Which of 11 crystals of the CsCl type has a maximum zone-centre phonon frequency without LO shift of 120.04 cm⁻¹, within 6.00 cm⁻¹? Candidates were calculated one at a time with MACE-MPA-0 in MACE.

Each candidate's volume per atom, known from previous calculations, is shown in the table below.

| candidate | volume per atom (Å³) |
|---|---|
| SrHg | 32.79 |
| GaCo | 11.97 |
| GdIn | 27.69 |
| AlRh | 13.51 |
| MgNb | 18.70 |
| MnRh | 14.15 |
| FeNi | 11.75 |
| HfMn | 15.96 |
| GdZn | 23.54 |
| NiMo | 13.44 |
| TiRu | 14.56 |

For crystals of the CsCl type, a larger volume per atom had mostly gone with a lower maximum zone-centre phonon frequency without LO shift in earlier results, and this was used to decide which candidate to try. The first candidate was GdIn, with a maximum zone-centre phonon frequency without LO shift of 104.35 cm⁻¹. The value was below the target. A smaller volume per atom was needed, and GdZn, at 23.54 Å³, gave 117.11 cm⁻¹. This one fell within the tolerance and was taken as the result of the search for 120.04 cm⁻¹.